The aim is to find the biaxial strain in the (0001) plane that brings the volume per atom of Si3Ge3N8 (P-6) to 11.44 Å³ within 0.03 Å³, using PET-OMat-S calculations performed in UPET. The available runs are restricted to the settings -1.6, -0.8, 0, +0.8 and +1.6 %.

The search starts at 0 %, where the result is 11.61 Å³. The last value was too high. Because stretching a crystal usually gives it more volume, the search continued at -0.8 %, where the value is 11.46 Å³. This meets the target within the tolerance, and the search is concluded.